The candidates are 13 crystals of space group C2. The goal is a band gap of 3.1 eV, within 0.2 eV. We calculate the band gap of one candidate after another, with MS2 in VASP. Before these calculations, the structures were relaxed with PBEsol.

For every candidate, the mean atomic mass is already available:

```
candidate  mean atomic mass (u)
Si3SnO8                    27.6
Si3Ge3N8                   29.6
TiSi3O8                    21.7
SnSiO4                     35.1
SiGePb                    102.6
TiSi2O6                    22.2
Sn2CO6                     38.4
Si3GeO8                    23.7
TiMoN2                     43.0
Ge2CO6                     28.1
HfTiN2                     63.6
Si2CO6                     18.2
LuYSi2O7                   39.3
```

Earlier results for crystals of space group C2 show that a higher mean atomic mass mostly goes with a smaller band gap. We use this to choose.

1. TiMoN2 is calculated first. Its band gap is 0.0 eV.
2. Below the target. The next candidate, Si2CO6, has a lower mean atomic mass of 18.2 u. It gives 6.7 eV.
3. A linear estimate from the last two results gives a mean atomic mass of about 31.5 u. The closest remaining candidate is Si3Ge3N8 (29.6 u). Its result is 3.1 eV.

This is the crystal we were looking for.